Calculations with VASP 6.6.1, using PBE, are employed to determine the pressure at which the lattice parameter a of Ti3SnPb2O9 (P4/mmm) equals 3.946 Å to within 0.003 Å. Calculations are, however, available only at 0, 2, 4 and 8 GPa, so the answer must be drawn from these settings alone.

The first run, at 4 GPa, gives 3.933 Å. 2 GPa is the setting taken next. The reasoning is straightforward: the value is at present too low, and pressure usually shortens the lattice parameters. At 2 GPa the calculation gives 3.947 Å. The target of 3.946 Å is thereby met to within the tolerance, and the search stops here. By interpolation, the setting that gives precisely 3.946 Å is about 2.14 GPa.